### Searching crystals of four elements for a chosen effective electron mass

Our goal is an effective electron mass of 0.15 mₑ, within 0.03 mₑ, among 11 crystals of four elements. We compute the effective electron mass of one candidate after another with r2SCAN in GPAW. The structures come from an earlier relaxation with PBEsol.

The next table collects the band gap for each candidate, as found in earlier calculations.

\begin{tabular}{lrr}
\hline
candidate & structure & band gap (eV) \\
\hline
SrLi4Se2Cl2 & P4/mmm & 3.38 \\
ScAlInN3 & P3m1 & 2.14 \\
ZnCdHg2Te4 & I-42m & 0.53 \\
LiTa2AgO6 & R3 & 2.54 \\
KInP2O7 & C2 & 4.67 \\
Cs2TeBr3Cl3 & Fmm2 & 2.34 \\
AlGaIn2S6 & P-6m2 & 0.83 \\
Al2GaBN4 & Pm & 4.32 \\
AlIn3As2P2 & Cm & 1.11 \\
AlInHgSe4 & I-4 & 1.42 \\
Rb2SnBr2Cl4 & I4/mmm & 2.37 \\
\hline
\end{tabular}

Earlier results for crystals of four elements show that those with a larger band gap mostly have a larger effective electron mass. We use this to guide the choice.

First we calculate Cs2TeBr3Cl3, which gives an effective electron mass of 0.51 mₑ. We need a lower value, so we choose ZnCdHg2Te4, with a smaller band gap of 0.53 eV. Its result is 0.04 mₑ. Joining the last two results with a straight line, we expect the target near a band gap of 0.95 eV. The nearest candidate left is AlGaIn2S6, with 0.83 eV. It yields 0.16 mₑ. So this is the crystal we want. The search takes three runs in total.